We search among 11 films that contain selenium for a crystal with an ionisation energy of 5.8 eV, within 0.1 eV. We calculate the ionisation energy for one candidate at a time with LDA in VASP. We relax all crystal structures with PBE before these calculations.

Earlier calculations provide the band gap of each candidate, listed in the following table.

<table>
<tr><th>candidate</th><th>crystal structure</th><th>film</th><th>band gap (eV)</th></tr>
<tr><td>Cd4SeS3(010)</td><td>Cm</td><td>6.4 Å</td><td>1.77</td></tr>
<tr><td>BiSeI(010)</td><td>Pnma</td><td>8.4 Å</td><td>1.82</td></tr>
<tr><td>Sn2Sb2Se5(010)</td><td>Cm</td><td>5.9 Å</td><td>1.09</td></tr>
<tr><td>Pb2SeS(110)</td><td>P4/mmm</td><td>12.2 Å</td><td>1.04</td></tr>
<tr><td>Cd3SeS2(11-20)</td><td>P3m1</td><td>8.5 Å</td><td>1.40</td></tr>
<tr><td>Bi2Sb2Te3Se3(010)</td><td>Cm</td><td>8.4 Å</td><td>0.81</td></tr>
<tr><td>GeSe2(110)</td><td>I-42d</td><td>12.8 Å</td><td>1.37</td></tr>
<tr><td>Al2SeS(100)</td><td>Pmn2_1</td><td>11.2 Å</td><td>1.14</td></tr>
<tr><td>ZnHgSe2(11-20)</td><td>P3m1</td><td>6.3 Å</td><td>1.35</td></tr>
<tr><td>Si2SeO3(0001)</td><td>–</td><td>7 Å, Se at the surface</td><td>2.18</td></tr>
<tr><td>BiSeCl(001)</td><td>Pnma</td><td>15.6 Å</td><td>1.51</td></tr>
</table>

Among films that contain selenium, earlier results indicate that the band gap and the ionisation energy mostly rise together, with a larger band gap pointing to a higher ionisation energy. This guides the search. Our first calculation, for Bi2Sb2Te3Se3(010), gives 5.2 eV. This is too low, so we turn to a crystal with a larger band gap: ZnHgSe2(11-20), with a band gap of 1.35 eV, gives 6.0 eV. A straight line through the last two results puts the target at a band gap of about 1.21 eV. Of the remaining candidates, Al2SeS(100) comes closest (1.14 eV) and gives 5.4 eV. The results to date and the search rule narrow the band gap of the wanted crystal to the range from 1.14 eV to 1.35 eV. No candidate that we have not yet tried falls within it, so the search stops after three runs. The closest value comes from ZnHgSe2(11-20), at 6.0 eV.